Search over share of Ti replaced by Zr for a specified lattice parameter b of HfTiO (P2/m)

This entry records a search for the share of Ti replaced by Zr at which HfTiO (P2/m) has a lattice parameter b of 3.20 Å, to within 0.01 Å. All runs use MACE-MPA-0 in MACE. Only the settings 0, 25, 50, 75 and 100 % were available for the calculations.

At 0 %, the result was 3.14 Å. Since the first run already sat at the end of the range and fell short of the target, the only settings left to test are on the opposite side. Setting 50 % was taken next and gave 3.20 Å. The target is thus met within the tolerance, and the search concludes.